# Locating a crystal with a chosen ionisation energy among films with (010) faces that contain oxygen

Among 9 films with (010) faces that contain oxygen, we seek one whose ionisation energy equals 4.60 eV within 0.10 eV. The ionisation energy is computed with PBEsol in GPAW with local orbitals, for a single candidate per run. The table below lists the band gap of each candidate, known from earlier calculations.

```
candidate,crystal structure,film,band gap (eV)
Sn2PbO3(010),P2_1/m,7.9 Å,0.9
SnSiO4(010),Pc,5.3 Å,2.7
SiGeO4(010),Pc,21.2 Å,3.1
AlInCu2O4(010),C2/m,4.6 Å,0.4
ZrHfO4(010),Pc,15.7 Å,3.6
Nb2O5(010),Pmmn,6.4 Å,1.6
NbNO(010),P2_1/c,10.0 Å,0.9
HfTiO4(010),P2_1/m,5.8 Å,4.0
TiSiN2O(010),Cc,11.6 Å,1.8
```

Among films with (010) faces that contain oxygen, a larger band gap mostly goes with a higher ionisation energy, as earlier results show. We use this to choose which candidate to calculate.

The first candidate is SnSiO4(010). Its ionisation energy comes out as 8.09 eV. That is too high, so a crystal with a smaller band gap is next: AlInCu2O4(010), with a band gap of 0.4 eV. It gives 4.65 eV. This crystal is therefore the one we were looking for, and the search ends after two runs.